Search among films with (010) faces for a target work function

The work function of 12 films with (010) faces is calculated one by one with LDA in the unnamed plane-wave code until one comes to 4.4 eV within 0.1 eV. The table lists the mean nearest-neighbour distance of every candidate, taken from earlier calculations.

```
candidate          crystal structure                    film  mean nearest-neighbour distance (Å)
TiVO4(010)                      Cmmm                   9.7 Å                                 1.86
FeCoNi(010)                     Imm2                   8.7 Å                                 2.40
Ta2AsP(010)                     Imm2                   6.7 Å                                 2.48
CsK4(010)                       C2/m                   7.4 Å                                 4.35
AlCu(010)                       C2/m                   8.0 Å                                 2.44
WSiGe(010)                      Cmmm                  11.9 Å                                 2.56
Ta10Sb2As3P5(010)                  –  8 Å, Sb at the surface                                 2.53
Hf2V2SO7(010)                      –  13 Å, S at the surface                                 1.97
NiPtSi2(010)                  Pmc2_1                  11.5 Å                                 2.29
NiAuSn8(010)                    C222                  17.1 Å                                 2.67
Al2CoCu(010)                    Cmmm                   5.6 Å                                 2.36
WMoSi4(010)                     Cmmm                  11.7 Å                                 2.53
```

In earlier results for films with (010) faces, those whose mean nearest-neighbour distance is larger mostly have a smaller work function. The selection follows this rule, restricted to films with (010) faces.

A first calculation for NiPtSi2(010) yields 5.0 eV.

The result exceeds the target. Next is NiAuSn8(010), whose mean nearest-neighbour distance is larger at 2.67 Å, and it gives 4.3 eV.

This matches the target of 4.4 eV within the tolerance, so the crystal is the one looked for.